Goal: an effective electron mass of 0.334 mₑ, within 0.005 mₑ, among 9 crystals with the antifluorite structure. One candidate per run, calculated with r2SCAN in GPAW.

Each candidate's band gap, as obtained in earlier calculations, is given here.

```
candidate,band gap (eV)
Mg2Pb,0.30
Rb2Se,2.21
K2S,2.79
Mg2Ge,0.42
K2Se,2.57
K2O,2.27
Rb2S,2.37
Na2Te,2.66
Mg2Si,0.45
```

Earlier results for crystals with the antifluorite structure indicate that those with a larger band gap mostly have a larger effective electron mass, and the search uses this.

Run 1: Rb2S, giving 0.358 mₑ. This is too high, so the next candidate has a smaller band gap: Rb2Se, with 2.21 eV. It gives 0.332 mₑ. With this crystal the target 0.334 mₑ is met, and the search ends after two runs.